The question: which of 8 crystals of two elements has a mean nearest-neighbour distance of 2.763 Å, within 0.040 Å? The mean nearest-neighbour distance is calculated with r2SCAN in GPAW 26.7.0, for one candidate at a time.

The known values of mean atomic mass for the candidates are as follows.

| candidate | mean atomic mass (u) |
|---|---|
| Si5Sn (P3m1) | 43.2 |
| LaIn3 (Cu3Au type) | 120.8 |
| Sr2Si (antifluorite) | 67.8 |
| In3Bi (Fm-3m) | 138.4 |
| SiGe5 (P-3m1) | 65.2 |
| GeC7 (Cm) | 19.6 |
| ZrNb2 (P-6m2) | 92.3 |
| FePd (CsCl type) | 81.1 |

Earlier results for crystals of two elements show a pattern. Those with a higher mean atomic mass mostly have a larger mean nearest-neighbour distance. This guides our choice.

Our first choice is GeC7. The calculation gives 1.600 Å. That is too low. So we pick a crystal with a higher mean atomic mass: ZrNb2, whose mean atomic mass is 92.3 u. It gives 2.783 Å. The search ends here. This crystal is the one.